The aim is to find the strain along [0001] under uniaxial stress at which the density of BaBiO3 (R-3) reaches 7.906 g/cm³, within 0.005 g/cm³. Calculations with PBEsol in SIESTA are used. Only the settings -3, -2, -1 and 0 % are accessible to the calculations.

A first run at 0 % gives 7.837 g/cm³. The current value is too low, and stretching a crystal usually lowers its density. The search therefore moves to -1 %, which yields 7.872 g/cm³. The last two runs, joined by a straight line, point to about -2.0 %. The nearest setting, -2 %, gives 7.908 g/cm³. The result meets the target of 7.906 g/cm³ within tolerance, so the search stops here, after three runs.

The runs described above are collected below in the order performed.

| strain (%) | density (g/cm³) |
|---|---|
| 0 | 7.837 |
| -1 | 7.872 |
| -2 | 7.908 |